# Selecting among crystals that contain antimony by their mean nearest-neighbour distance

The aim is to find, among 13 crystals that contain antimony, a crystal whose mean nearest-neighbour distance is 2.268 Å to within 0.020 Å. Candidates were calculated one after another using r2SCAN in VASP 6.6.1.

For every candidate, the mean atomic mass is known beforehand and given below.

```
candidate       structure  mean atomic mass (u)
Na3SbTe4             Cmmm                 87.64
Al3InSb4             Pmm2                 85.35
Al2Ga2SbAs3          Amm2                 67.49
Al2InSb3             P3m1                 89.01
Ga2SbP             P4/mmm                 73.05
AlGa5Sb4As2            Cm                 84.37
GaBSbN             Pmn2_1                 54.08
Ba2LaSbO6             R-3                 63.13
ScPdSb       half-Heusler                 91.05
Nb12Bi3Sb            Fm-3                116.47
Al2InSbAs2          I-4m2                 73.40
WSb2                 Pnnm                142.45
TiNiSb       half-Heusler                 76.11
```

The selection is guided by earlier results for crystals that contain antimony: in these, a higher mean atomic mass mostly goes with a larger mean nearest-neighbour distance.

A first calculation on Al3InSb4 yields 2.717 Å. The next candidate is GaBSbN, selected for its lower mean atomic mass of 54.08 u, since the previous value was too high. Its result is 1.852 Å. Linear estimate from the last two points: target at a mean atomic mass of about 69.12 u. Closest remaining candidate: Al2Ga2SbAs3, at 67.49 u. Result: 2.483 Å. The last two results define a straight line. It reaches the target at a mean atomic mass of about 62.92 u. Among those left, Ba2LaSbO6 is closest, at 63.13 u, and gives 2.192 Å. The search ends here without a match. Going by the results so far and the rule that guided the search, the wanted crystal should have a mean atomic mass between 63.13 u and 67.49 u, but none of the untried candidates falls in that range. The closest result was that of Ba2LaSbO6, at 2.192 Å.